**Search among crystals that contain lead for a target maximum zone-centre phonon frequency without LO shift**

The task is to find, among 12 crystals that contain lead, one with a maximum zone-centre phonon frequency without LO shift of 253.8 cm⁻¹ within 20.0 cm⁻¹. The maximum zone-centre phonon frequency without LO shift is calculated with LDA in CP2K 2026.2, candidate by candidate.

The table lists the volume per atom of each candidate as obtained in earlier calculations.

| candidate | structure | volume per atom (Å³) |
|---|---|---|
| ZnPb2SeS2 | P3m1 | 22.51 |
| YPb3 | Cu3Au type | 26.43 |
| SnPb2SeS2 | I4/mmm | 24.80 |
| CdPbI4 | R-3m | 36.52 |
| GePb6C | Pm | 26.23 |
| SnPbO3 | Amm2 | 13.33 |
| Pb2TeSe | R-3m | 29.46 |
| GePbC2 | P-4m2 | 13.97 |
| ZrTiPb2O6 | Pmm2 | 13.17 |
| PbTe | rock salt | 32.04 |
| Pb2SO | P-4m2 | 21.51 |
| SiGePbC | P3m1 | 18.63 |

In earlier results for crystals that contain lead, the maximum zone-centre phonon frequency without LO shift is mostly lower where the volume per atom is larger. This is used to pick candidates.

1. The first candidate is SiGePbC, with a maximum zone-centre phonon frequency without LO shift of 709.9 cm⁻¹.
2. The result is above the target, so the next candidate has a larger volume per atom. PbTe, at 32.04 Å³, gives 25.5 cm⁻¹.
3. The last two results, joined by a straight line, point to a volume per atom near 27.57 Å³. Among those left, YPb3 at 26.43 Å³ is closest, and it gives 128.7 cm⁻¹.
4. A straight line through the last two results puts the target at a volume per atom of about 19.63 Å³. Of the remaining candidates, Pb2SO comes nearest (21.51 Å³) and gives 259.6 cm⁻¹.

The target of 253.8 cm⁻¹ is met, and the search ends with this crystal.